The target was an elastic constant C11 of 224.06 GPa, within 9.00 GPa, among 11 crystals of space group P4/nmm. Calculations used r2SCAN in VASP, one candidate at a time. For reference, the candidates' mean nearest-neighbour distances from earlier calculations were as follows.

<table>
<tr><th>candidate</th><th>mean nearest-neighbour distance (Å)</th></tr>
<tr><td>NbSiBi</td><td>2.7437</td></tr>
<tr><td>KCdBi</td><td>3.2462</td></tr>
<tr><td>ThBiTe</td><td>3.2684</td></tr>
<tr><td>KMgBi</td><td>3.2166</td></tr>
<tr><td>KMgSb</td><td>3.1569</td></tr>
<tr><td>CsMgBi</td><td>3.3032</td></tr>
<tr><td>RbMgBi</td><td>3.2585</td></tr>
<tr><td>TaPd</td><td>2.6987</td></tr>
<tr><td>BaMgSi</td><td>3.0271</td></tr>
<tr><td>MoO3</td><td>1.7922</td></tr>
<tr><td>ZrAg</td><td>2.9082</td></tr>
</table>

The choice of candidates followed a trend seen in earlier results for crystals of space group P4/nmm: where the mean nearest-neighbour distance was larger, the elastic constant C11 was mostly lower. First, KMgBi was calculated. Its elastic constant C11 came out as 52.97 GPa. The result lay below the target. The next candidate, TaPd, had a smaller mean nearest-neighbour distance (2.6987 Å) and gave 272.10 GPa. The last two results, joined by a straight line, pointed to a mean nearest-neighbour distance of about 2.8122 Å. Among the remaining crystals, NbSiBi was closest at 2.7437 Å, giving 223.32 GPa. With this result inside the tolerance, the crystal was identified and no further candidates were examined. The search used three runs.